Al4C3 (R-3m): finding the right strain along [0001] under uniaxial stress for a target volume per atom

Here's the question. At what strain along [0001] under uniaxial stress does the volume per atom of Al4C3 (R-3m) reach 11.741 Å³, within 0.010 Å³? We answer it with PBEsol calculations in Quantum ESPRESSO. We can't pick any setting we like. We can run at 0, +1, +2 and +3 %, and only there.

The first run is at +2 %, and it gives 11.650 Å³.

The last value was too low. We know stretching a crystal usually gives it more volume. That tells us the side to search. +3 % is next, and it gives 11.739 Å³. That is close enough to 11.741 Å³. The search is done after two runs.